We search for the pressure that brings the minimum optical phonon frequency of ScGaN2 (R-3m) to 169.2 cm⁻¹. The tolerance is 2.0 cm⁻¹. All runs use PBEsol in VASP. We can run at 0, 4, 8 and 16 GPa. No other settings are possible.

The first run, at 0 GPa, gives 134.7 cm⁻¹. The first run at an extreme setting gave a value that was too low. This leaves settings on one side only. We therefore try 4 GPa. The result is 144.3 cm⁻¹.

Drawing a straight line through the last two results gives about 14.4 GPa. The nearest setting we can use is 16 GPa. There the value is 167.9 cm⁻¹. This is within the tolerance of the target, 169.2 cm⁻¹. The search ends here, after three runs.

The table gives each run in the sequence in which it was done.

```
pressure (GPa),min. optical phonon at Γ (cm⁻¹)
0,134.7
4,144.3
16,167.9
```